Finding the biaxial strain in the (0001) plane at which CdS (wurtzite) reaches a target mean nearest-neighbour distance

For CdS (wurtzite), the biaxial strain in the (0001) plane is sought at which the mean nearest-neighbour distance comes to 2.584 Å, with a tolerance of 0.001 Å. Each run is a PBE calculation in ABINIT. Calculations are available only at 0, +1, +2 and +3 %.

A first calculation at 0 % yields 2.566 Å. So far the value is too low. It is known that stretching a crystal usually moves its atoms apart. The next run accordingly used +1 % and obtained 2.578 Å. The direction was right, but the step fell short, so the search proceeds to +2 %. The result is 2.582 Å. The last step went in the right direction but not far enough, so the next run is made further on, at +3 %. It gives 2.585 Å. The result is close enough to 2.584 Å to lie within the tolerance, so the search stops here. By interpolation between the runs, the setting for exactly 2.584 Å is about +2.67 %.

All runs described in this section are collected in the following table, in the order in which they were performed.

```
strain (%)	mean nearest-neighbour distance (Å)
0	2.566
1	2.578
2	2.582
3	2.585
```